The band gap of 11 crystals of two elements is calculated one by one with HSE06 in the unnamed plane-wave code until one comes within 0.3 eV of 7.5 eV. Before these calculations, the structures were relaxed with PBE.

For every candidate, the mean atomic mass is known in advance. The values are as follows.

| candidate | mean atomic mass (u) |
|---|---|
| TiO2 (P4_2/nmc) | 26.62 |
| SnC (R3m) | 65.36 |
| WN (wurtzite) | 98.92 |
| SiO2 (P3_221) | 20.03 |
| TiO2 (P4_2/mnm) | 26.62 |
| VN (rock salt) | 32.47 |
| In2Te3 (Imm2) | 122.49 |
| In6As (R-3m) | 109.12 |
| Si9Ge (I-4m2) | 32.54 |
| GeC3 (P-4m2) | 27.17 |
| SiO2 (P6_222) | 20.03 |

Since earlier results for crystals of two elements show that those with a higher mean atomic mass mostly have a smaller band gap, the mean atomic mass of each candidate offered a guide to where its band gap would lie.

For the first candidate, TiO2 (P4_2/mnm), the calculated band gap is 3.3 eV. The result is too low. Turning to a lower mean atomic mass, the next candidate is SiO2 (P3_221) (20.03 u), which gives 7.5 eV. This is the crystal sought, since its result meets the target of 7.5 eV.